Screening of crystals of space group P-6m2 that contain germanium for a target density of states near the Fermi level

The task is to find which of 8 crystals of space group P-6m2 that contain germanium has a density of states near the Fermi level of 0.654 states/eV per atom, within 0.010 states/eV per atom. The density of states near the Fermi level is calculated for one candidate at a time with PBE in VASP. Values of volume per atom for each candidate, from earlier calculations, are listed below.

```
candidate   volume per atom (Å³)
Li4InGe                     17.3
Cr2GeP                      13.0
V3GeS4O                     17.2
Nb3GeS4O                    19.3
Mn3Cr3Ge2                   12.2
Ta3GeS4O                    19.4
LaCdGe                      26.2
CdNi2Ag2Ge                  15.5
```

The selection uses a trend from earlier results for crystals of space group P-6m2 that contain germanium: where the volume per atom is larger, the density of states near the Fermi level is mostly lower.

1. Starting with Mn3Cr3Ge2, the result is 0.801 states/eV per atom.
2. Too high. Moving to a larger volume per atom, the next run is CdNi2Ag2Ge (volume per atom 15.5 Å³), with a result of 0.538 states/eV per atom.
3. A straight line through the last two results puts the target at a volume per atom of about 14.0 Å³. Of the remaining candidates, Cr2GeP comes nearest (13.0 Å³), and it gives 0.663 states/eV per atom.

The crystal therefore matches the target, and no further candidates are needed.